## Picking one of the crystals that contain aluminium by its elastic constant C33

Among 10 crystals that contain aluminium, I looked for one with an elastic constant C33 of 368.10 GPa to within 10.00 GPa. The calculations were done with PET-OMat-S in UPET, one candidate at a time. From earlier calculations, the volume per atom of each candidate is already known. Here they are:

```
candidate          volume per atom (Å³)
AlNi2PtIr4 (R-3m)                 13.70
TiAlRh2 (P4/mmm)                  14.35
MgAl3Si8 (R-3m)                   18.13
NbAl2Co (I-4m2)                   14.64
AlIn2AsP2 (I-4m2)                 25.31
Al2SbAs (P3m1)                    26.79
AlIn2N3 (P-3m1)                   11.49
TiAlW (P-6m2)                     16.07
AlGa2Bi3 (P6_3mc)                 33.84
AlNiCu (P3m1)                     12.44
```

The choice was guided by earlier results for crystals that contain aluminium, where those with a larger volume per atom mostly had a lower elastic constant C33. I started with AlNi2PtIr4, which gave 404.14 GPa. The value is too high, so the next choice was TiAlW, whose volume per atom is larger at 16.07 Å³. It came out at 372.47 GPa. That matches the target of 368.10 GPa within the tolerance, so this is the crystal I was looking for. It took two runs to find it.